Crystals of space group R32 that contain oxygen: picking a crystal with the desired minimum direct gap

The target is a minimum direct gap of 7.3 eV, with a tolerance of 0.1 eV, among 8 crystals of space group R32 that contain oxygen. Each candidate is calculated separately with PBE0@PBE in GPAW. Before these calculations, the structures had been relaxed with r2SCAN.

Here is the mean atomic mass for all candidates, which was known beforehand.

```
candidate  mean atomic mass (u)
CaAl2SnO6                 30.87
SrZrAl2O6                 32.88
BaZrAl2O6                 37.85
SrAl2B2O7                 22.93
Al2PbB2O7                 32.90
ZrAl2PbO6                 44.84
BaAl2B2O7                 27.08
SrHfAl2O6                 41.61
```

For crystals of space group R32 that contain oxygen, earlier results link a higher mean atomic mass to a smaller minimum direct gap in most cases. This is used to pick the next candidate.

1. For BaZrAl2O6, the first candidate, the result is 5.7 eV.
2. Too low. The next candidate is BaAl2B2O7, whose mean atomic mass is lower at 27.08 u, and it gives 7.3 eV.

That matches the target within the tolerance, so the search stops with this crystal.